# Finding the biaxial strain in the (0001) plane that gives MgZnO2 (P-6m2) the wanted density

We want to find the biaxial strain in the (0001) plane at which MgZnO2 (P-6m2) has a density of 4.65 g/cm³, give or take 0.01 g/cm³. To find it, we run rigid-ion Morse in LAMMPS 22 Jul 2025. Runs exist for -3, -2, -1 and 0 %. Those are the only settings we can pick from.

We start at 0 % and get 4.59 g/cm³. The current value is too low. It is known that stretching a crystal usually lowers its density. Following that, the next setting is -2 %, with a result of 4.70 g/cm³. A straight line through the last two results hits the target at roughly -1.1 %. The nearest setting to that is -1 %, which gives 4.65 g/cm³. This result is within the tolerance, which ends the search.